The question is at which biaxial strain in the (001) plane the volume per atom of Fe3RhN (Pm-3m) reaches 11.41 Å³, within 0.01 Å³, and PBE calculations in VASP are used to find it. The calculations can only be done at -1, -0.5, 0, +0.5 and +1 %, not at values in between.

The search begins at -1 %, which gives 11.19 Å³.

The value so far is too low, and since stretching a crystal usually gives it more volume, the next setting to try is -0.5 %, which gives 11.26 Å³.

Following a linear estimate based on the last two runs, the target lies near +0.57 %. The nearest available choice, +0.5 %, gives 11.40 Å³.

That meets the target within the tolerance, so we can stop here.

The table below lists every run from the steps above, in the order they were carried out.

```
strain (%)  volume per atom (Å³)
-1                         11.19
-0.5                       11.26
0.5                        11.40
```